Among 8 crystals that contain tin, we look for one whose mean nearest-neighbour distance is 2.69 Å, to within 0.02 Å. Each candidate is calculated in turn with PBEsol, using GPAW 26.7.0.

What we know in advance is the mean atomic mass of each candidate, shown in the table below.

| candidate | structure | mean atomic mass (u) |
|---|---|---|
| AlCuSn | I4mm | 70 |
| Ge4SnPb3 | Pmm2 | 129 |
| Sc2NiSnO6 | P-6m2 | 36 |
| MgCuSn | half-Heusler | 69 |
| KScSn2O6 | P4/mmm | 42 |
| Ti3SnSe8 | P-4 | 75 |
| Zr2HfSn3O9 | Cmmm | 57 |
| Si2Ge2SnPb | Cm | 88 |

Among crystals that contain tin, a higher mean atomic mass has mostly gone together with a larger mean nearest-neighbour distance in earlier results, and the search makes use of this.

We begin with Ti3SnSe8 and obtain 2.40 Å.

Since the value is too low, the next candidate is Si2Ge2SnPb, with a higher mean atomic mass of 88 u. Its result is 2.48 Å.

The two latest results, taken on a straight line, point to a mean atomic mass of roughly 122 u. We choose Ge4SnPb3, whose mean atomic mass of 129 u is the nearest remaining, and obtain 2.69 Å.

The result meets the target of 2.69 Å within the tolerance, and this crystal is the one sought.